This memo sets out a search among 9 crystals that contain zinc for a maximum zone-centre phonon frequency without LO shift of 683 cm⁻¹ within 20 cm⁻¹, calculating one candidate at a time with MACE-MPA-0+D3(BJ) in MACE. Previous calculations provide the bulk modulus for each candidate, as follows.

| candidate | bulk modulus (GPa) |
|---|---|
| Mg2ZnCdO4 (Pm) | 111.9 |
| ZnSiO3 (R3m) | 75.9 |
| Zn4Te3Se (Pm) | 52.7 |
| MgZnIn4O8 (F-43m) | 136.9 |
| MgZnCd2Te4 (P3m1) | 41.9 |
| ZnHgS2 (P6_3mc) | 66.9 |
| ZnSe (zinc blende) | 65.2 |
| ZrZnAl2N4 (Pm) | 169.9 |
| Zn2SiSnO6 (R3) | 155.2 |

In crystals that contain zinc, earlier calculations show the maximum zone-centre phonon frequency without LO shift tending to be higher when the bulk modulus is higher. Candidates are chosen with this in mind.

Starting with Mg2ZnCdO4, the maximum zone-centre phonon frequency without LO shift comes out at 572 cm⁻¹. Next comes MgZnIn4O8, chosen for its higher bulk modulus of 136.9 GPa because the last result was too low, and it yields 579 cm⁻¹. The value falls short of the target. We therefore moved to Zn2SiSnO6, whose bulk modulus is higher at 155.2 GPa, and obtained 677 cm⁻¹. This crystal fits the target, and the search stops here.